Which of these 9 crystals that contain nitrogen has a volume per atom of 13.23 Å³, within 0.20 Å³? We calculate the volume per atom one candidate at a time, using PBE+D3(BJ) in the unnamed plane-wave code.

The search starts from the known mean atomic mass of each crystal, listed here.

| candidate | structure | mean atomic mass (u) |
|---|---|---|
| Ta2N | P-31m | 125.30 |
| BN | C2/m | 12.41 |
| BN | P-3m1 | 12.41 |
| BN | Cm | 12.41 |
| BH12C3N | R3m | 4.29 |
| TaN | WC type | 97.48 |
| Si3N4 | P6_3/m | 20.04 |
| AlN | wurtzite | 20.49 |
| TaN | wurtzite | 97.48 |

Earlier results on crystals that contain nitrogen are used here. In that group, the volume per atom is mostly larger where the mean atomic mass is higher.

1. The first run is on BN (Cm). It gives 8.96 Å³.
2. Below target. Next candidate: Ta2N, whose mean atomic mass is higher at 125.30 u. Result: 13.16 Å³.

Ta2N meets the target with 13.16 Å³. The search took two runs.